Density screening across crystals of space group Amm2

This section searches 16 crystals of space group Amm2 for one with a density of 2.7 g/cm³ to within 0.3 g/cm³, calculating the density of each candidate in turn with PBE in the unnamed code.

Known mean atomic mass of the candidates:

```
candidate     mean atomic mass (u)
Fe2CoPt                         91
Mg2ZnCuO4                       30
CaZrSi2                         47
Zr3TiS8                         48
MgBe3O4                         14
Ge4Sn2TeSeS4                    72
Fe3CoNiPt                       80
TiWO5                           45
Mn5FeSn2                        71
Au4GePbP4                      119
Ga4SbAsP2                       67
Cs5LiS6                         72
Fe2CoNi                         57
Li4AgAuF10                      33
Fe2CoPd                         69
CaHf2SnO6                       61
```

The selection uses a trend seen in earlier results for crystals of space group Amm2: a higher mean atomic mass mostly comes with a higher density.

Starting with Fe2CoPd gives 9.0 g/cm³.

Since the result exceeds the target, the search turns to Mg2ZnCuO4, whose mean atomic mass is lower, at 30 u. Its result is 3.9 g/cm³.

By a linear estimate, the target corresponds to a mean atomic mass of roughly 21 u. Of those left, MgBe3O4, at 14 u, is the closest and yields 2.8 g/cm³.

This is within the tolerance of the target, so this crystal is the one sought.